# The biaxial strain in the (0001) plane required for a given in-plane stress of Cu3Ge (P-6m2)

The in-plane stress of Cu3Ge (P-6m2) depends on the biaxial strain in the (0001) plane. The setting at which it reaches 1.40 GPa, within 0.30 GPa, is located here by calculations with PBE in VASP. Calculations can be performed only at the following settings: -1.5, -0.75, +0.75 and +1.5 %.

A first calculation at −1.5 % yields −3.09 GPa. At this stage the result is too low. It is known that more stretching needs more tensile stress, and the search therefore moves to +0.75 %, where the value is 1.24 GPa. The deviation from the target is within the tolerance, and the search ends here.